Target: a formation energy of -0.5701 eV/atom, within 0.1000 eV/atom. The candidates are 15 crystals of space group Cmcm. We run PBEsol calculations in VASP 6.6.1, one crystal after another. For each candidate, the mean nearest-neighbour distance is known from earlier calculations. The table lists these values.

| candidate | mean nearest-neighbour distance (Å) |
|---|---|
| CrHSe2 | 2.124 |
| BaPd | 3.020 |
| CaRuO3 | 2.046 |
| Al2O3 | 1.873 |
| LaCN2F | 1.760 |
| ScZr3N | 2.371 |
| NaFeF3 | 2.107 |
| SrRuO3 | 2.089 |
| ZnSi2O5 | 1.739 |
| Co6Rh | 2.305 |
| CaAgPO4 | 1.765 |
| WB | 2.087 |
| BaCoSeO | 2.267 |
| TiTa2 | 2.814 |
| BaBiIO2 | 2.574 |

Earlier results for crystals of space group Cmcm show a trend. Those with a larger mean nearest-neighbour distance mostly have a higher formation energy. We use this to guide the choice.

1. The first candidate is LaCN2F. Its formation energy comes out as -1.7602 eV/atom.
2. The value falls short. BaCoSeO has a larger mean nearest-neighbour distance, namely 2.267 Å. We calculate it and get -1.3985 eV/atom.
3. Below target. The next choice is BaBiIO2, with a larger mean nearest-neighbour distance of 2.574 Å. Its result is -1.9438 eV/atom.
4. Against expectation, BaBiIO2 lands further from the target. Other factors besides the mean nearest-neighbour distance play a role. Since the value is too low, we look for a larger mean nearest-neighbour distance. BaPd has 3.020 Å. It gives -0.5111 eV/atom.

This crystal matches the target within the tolerance. The search is done.